### Effective electron mass as a selection criterion within crystals that contain tantalum

We searched 13 crystals that contain tantalum for one with an effective electron mass of 0.577 mₑ, to within 0.040 mₑ. Candidates were calculated one after the other with LDA in VASP. The crystal structures used here had been relaxed beforehand with PBEsol. The following table lists the band gap of each candidate, taken from earlier calculations.

```
candidate  structure  band gap (eV)
Ta2CdO6     P4_2/mnm          2.675
TaNbS5          P2/m          0.432
TaSbO5          Amm2          1.171
LaLuTa2O8         C2          3.838
LaYTa2O8          P2          3.841
LuYTa2O8          C2          3.918
LaYTa2O8          C2          3.901
Ba2YTaO6      P4/mmm          2.411
Na2TaNbO6         R3          2.529
TaSbO4F2       I-42m          1.906
ScTaO4          Pnc2          3.507
ScTaO4        Pmn2_1          3.988
YTaO4         Pmn2_1          4.328
```

Among crystals that contain tantalum, a larger band gap mostly goes with a larger effective electron mass, according to earlier results. This guides which candidate to try next.

Starting with TaSbO5, we obtain an effective electron mass of 0.472 mₑ.

This is too low, so the next candidate should have a larger band gap. We chose TaSbO4F2, with a band gap of 1.906 eV, which gives 0.430 mₑ.

With TaSbO4F2, the result went the wrong way, which means the band gap is not all that counts. We nevertheless continue the search. Since the result is too low, we moved to a larger band gap and calculated Ba2YTaO6 (2.411 eV), obtaining 0.566 mₑ.

The search is complete: this is the crystal being looked for.